The aim is to identify, among 12 films that contain cadmium, one with an ionisation energy of 6.09 eV within 0.10 eV. The candidates are calculated one after the other with r2SCAN in GPAW 26.7.0. Values of the band gap are available from earlier calculations for all candidates and are summarised in the following table.

\begin{tabular}{lrrr}
\hline
candidate & crystal structure & film & band gap (eV) \\
\hline
CdHg4S5(100) & Imm2 & 8.3 Å & 1.2 \\
MgCd2S3(010) & Imm2 & 12.2 Å & 2.5 \\
CdSb2(100) & Pna2\_1 & 22.7 Å & 1.0 \\
CdPbTeSe(11-20) & R3m & 8.5 Å & 1.3 \\
CdCl2(001) & Pnnm & 9.7 Å & 3.1 \\
BaCd2P2(10-11) & P-3m1 & 10.3 Å & 1.3 \\
MgCdAsCl(11-20) & P3m1 & 4.4 Å & 1.7 \\
Cd2HgTe2Se(11-20) & P3m1 & 9.0 Å & 1.4 \\
ZnCdTe2(11-20) & P3m1 & 4.4 Å & 2.9 \\
Zn2CdS3(100) & Cmc2\_1 & 17.8 Å & 2.5 \\
Cd2SeS(11-20) & P3m1 & 8.4 Å & 2.1 \\
CdF2(111) & fluorite & 6.2 Å & 4.0 \\
\hline
\end{tabular}

For films that contain cadmium, a larger band gap has mostly been found to go with a higher ionisation energy in earlier results, and the choice of the next candidate is guided accordingly.

1. The calculation is first performed for CdCl2(001), yielding an ionisation energy of 7.67 eV.
2. This result is too high, so a crystal with a smaller band gap is taken next: Cd2SeS(11-20), with a band gap of 2.1 eV. It gives 6.24 eV.
3. If the last two results are joined by a straight line, the target corresponds to a band gap of about 2.0 eV. Among the remaining crystals, MgCdAsCl(11-20), at 1.7 eV, lies nearest. It yields 5.60 eV.

After three runs, the search was ended without a match. On the basis of the results obtained and the rule that guided the search, the wanted crystal would be expected to have a band gap between 1.7 eV and 2.1 eV, but none of the untried candidates falls in that interval. The closest result was obtained for Cd2SeS(11-20), with 6.24 eV.